Search for the volume per atom that gives Cd (fcc) the wanted pressure

Using VASP 6.6.1 with RPBE, a series of runs for Cd (fcc) was made to locate the volume per atom that gives a pressure of 5.4 GPa to within 0.3 GPa. Runs are restricted to 21.5, 21.826, 24.328, 25.408, 26.385 and 27.362 Å³.

The first run, at 27.362 Å³, gives -2.4 GPa.
So far the result is too low, and a smaller volume means a higher pressure. The search therefore moves to 25.408 Å³, where the value is -1.0 GPa.
Moving in the same direction but further, to 24.328 Å³, yields 0.2 GPa.
Still short of the target, the search continues further on at 21.5 Å³, where the result is 6.0 GPa.
A linear estimate from the last two points puts the target near 21.79 Å³, so the next run is at 21.826 Å³, the closest available setting. It yields 5.3 GPa.
This lies within the tolerance, so the search ends here.